Control of the lattice parameter c of AcN (wurtzite) through the share of N replaced by Si

The aim was a lattice parameter c of 6.53 Å for AcN (wurtzite), within 0.01 Å, by varying the share of N replaced by Si. Calculations used r2SCAN in the unnamed plane-wave code. Only 0, 5.56, 8.33 and 16.67 % are available as settings for the runs.

The run at 8.33 % gives 6.39 Å. Since the result is too low, we tried 5.56 % to see the trend. It gives 6.35 Å. A straight line through the last two runs points to about 18.0 %. The run at 16.67 %, the nearest setting, gives 6.53 Å. The result is close enough to 6.53 Å, so no further runs were needed.